### A worked example: setting the maximum zone-centre phonon frequency without LO shift of ReO3 (ReO3 type) through the pressure

This section shows how the pressure needed for a maximum zone-centre phonon frequency without LO shift of 756.11 cm⁻¹ in ReO3 (ReO3 type) can be found by calculation. We accept a deviation of 5.00 cm⁻¹ and use PBEsol in VASP 6.6.1. The calculations can be carried out only at the following settings: 5, 10, 15 and 20 GPa.

A first calculation is made at 20 GPa. The result is 856.15 cm⁻¹. Since the first run sat at the edge of the available settings and its value was too high, the remaining settings all lie on one side. Of these, 10 GPa is tried next and gives 792.68 cm⁻¹. If we draw a straight line through the last two runs, it meets the target at roughly 4.2 GPa. We therefore take the nearest available setting, 5 GPa, and obtain 758.00 cm⁻¹. This lies within the tolerance, and we stop the search at this point.

All of the calculations described above are gathered below, listed in the order in which they were made.

```
pressure (GPa)  max. phonon at Γ, no LO shift (cm⁻¹)
20                                            856.15
10                                            792.68
5                                             758.00
```